This section determines the biaxial strain in the (0001) plane for which Al3Ga2InN6 (P3m1) has a minimum direct gap of 1.19 eV, with a tolerance of 0.01 eV. The calculations were done with GPAW at the MS2 level. The crystal structures had been relaxed with PBEsol before these calculations. Settings other than -2.25, -1.5, -0.75 and 0 % cannot be run.

Run 1 at -0.75 % gives 1.22 eV. As the value is too high and one run gives no direction, a second calculation is performed at -1.5 %, with the result 1.17 eV. Of the available settings, -1.5 % and -0.75 % are neighbours whose results lie on either side of the target of 1.19 eV, both outside the tolerance. -1.5 % gives the closest value, 1.17 eV. The target would be reached at about -1.20 % on a straight line between the two results.